### The minimum direct gap of crystals that contain cadmium: a search for a given value

Calculations with evGW@r2SCAN in VASP were made, one candidate at a time, to find which of 11 crystals that contain cadmium reached a minimum direct gap of 2.689 eV, within 0.040 eV. These calculations were based on structures that had earlier been relaxed with PBEsol.

The following table lists the known mean atomic mass of each candidate.

```json
[
  {"candidate": "Be2Cd3Se4S", "structure": "I-4m2", "mean atomic mass (u)": 70.3},
  {"candidate": "MgCdTeSe", "structure": "P3m1", "mean atomic mass (u)": 85.8},
  {"candidate": "InCd2AgSe4", "structure": "I-42m", "mean atomic mass (u)": 95.4},
  {"candidate": "ZnCd3Te4", "structure": "P-43m", "mean atomic mass (u)": 114.1},
  {"candidate": "ZnCd3S4", "structure": "P-43m", "mean atomic mass (u)": 66.4},
  {"candidate": "LiInCd2Se4", "structure": "I-42m", "mean atomic mass (u)": 82.8},
  {"candidate": "ZnCd3Se4", "structure": "P-43m", "mean atomic mass (u)": 89.8},
  {"candidate": "Mg2ZnCdTe4", "structure": "Cm", "mean atomic mass (u)": 92.1},
  {"candidate": "BeCdTeSe", "structure": "P3m1", "mean atomic mass (u)": 82.0},
  {"candidate": "NaInCd2Se4", "structure": "I-42m", "mean atomic mass (u)": 84.8},
  {"candidate": "ZnCdTeSe", "structure": "P3m1", "mean atomic mass (u)": 96.1}
]
```

Earlier results for crystals that contain cadmium showed that those with a higher mean atomic mass mostly had a smaller minimum direct gap, and this guided the choice of candidates.

The calculation for Be2Cd3Se4S, the first candidate, gave 2.369 eV.

To bring the value up, the search moved to a lower mean atomic mass: ZnCd3S4, with 66.4 u, gave 2.669 eV.

It was thus the crystal the search had aimed at, and no further candidates were examined.